The task is to find the biaxial strain in the (010) plane for which the density of HfTi3Si3Ge (Pm) equals 6.38 g/cm³, allowing 0.01 g/cm³. Runs are done with PET-OMAD-S in UPET 0.3.1. Only 0, +1.2, +2.4 and +3.6 % can be run, and nothing else is available.

At 0 % the result is 6.47 g/cm³. The result is too high, and stretching a crystal usually lowers its density. Moved to +1.2 % accordingly, which gives 6.38 g/cm³. That meets the target of 6.38 g/cm³ within tolerance. No further runs needed.